### Picking one of the crystals that contain copper by its volume per atom

Among 11 crystals that contain copper, one with a volume per atom of 17.1 Å³ is wanted. Results within 0.4 Å³ count as a match. The volume per atom comes from MACE-MPA-0 calculations in MACE, done for one candidate after another. The following table gives the mean atomic mass of each candidate, which is already known.

| candidate | structure | mean atomic mass (u) |
|---|---|---|
| Ti2GaCuS6 | R3 | 42.14 |
| CuAuSn2 | P-6m2 | 124.48 |
| Al4Ni3Cu | Cmmm | 43.44 |
| CuAuHgI4 | P222 | 138.39 |
| Cu2Ag2Au3Sn2 | P3m1 | 130.13 |
| In3Cu2Au4Pd3 | P3m1 | 131.56 |
| LaCu2PS2 | I4/mmm | 60.18 |
| Hf4Cu3SnO12 | Im-3 | 60.76 |
| Cu8SeSO2 | F-43m | 54.28 |
| Al2Cu | P-3m1 | 39.17 |
| GaCuSiSnO6 | R3 | 37.61 |

Among crystals that contain copper, a higher mean atomic mass mostly goes with a larger volume per atom. This is known from earlier results. It helps us choose the next candidate.

The first crystal to be calculated is Al2Cu. It gives 14.7 Å³. This is too low. The next choice is Cu8SeSO2, which has a higher mean atomic mass of 54.28 u. Its result is 17.2 Å³. The result lies within the tolerance. This crystal is the answer, found after two runs.